This workflow searches for the biaxial strain in the (100) plane that brings the band gap of AlGa2N3 (Cm) to 2.056 eV (tolerance 0.040 eV). Each run is a PBEsol calculation in Quantum ESPRESSO 7.5. No intermediate settings are available, as runs are limited to 0, +1.5, +3 and +4.5 %.

Starting at 0 % gives a value of 2.536 eV. The first run used a setting at the end of the available range, and its result was too high. Only settings on one side therefore remain, and the next to try is +1.5 %, which gives 2.324 eV. A straight line through the last two runs reaches the target at about +3.4 %. The nearest available setting is +3 %, which gives 2.076 eV. As this falls within the tolerance, the search is complete after three runs.